Choice of biaxial strain in the (0001) plane to reach a specified density of states near the Fermi level for NiCu3Pt2 (P-3m1)

For NiCu3Pt2 (P-3m1), the biaxial strain in the (0001) plane is sought at which the density of states near the Fermi level equals 0.85 states/eV per atom within 0.01 states/eV per atom. The search uses PBE as implemented in VASP. The set of permitted settings is limited to -2, -1, 0, +1 and +2 %, and any run must use one of these.

Starting at 0 % yields 0.82 states/eV per atom.

This is below the target, and a single run does not show which way to move, so a second run is made at -2 %. It gives 0.76 states/eV per atom.

On a linear estimate from the two most recent runs, the target lies near +1.0 %. A run at +1 %, the nearest available setting, gives 0.85 states/eV per atom.

The target is reached to within tolerance, and the search ends.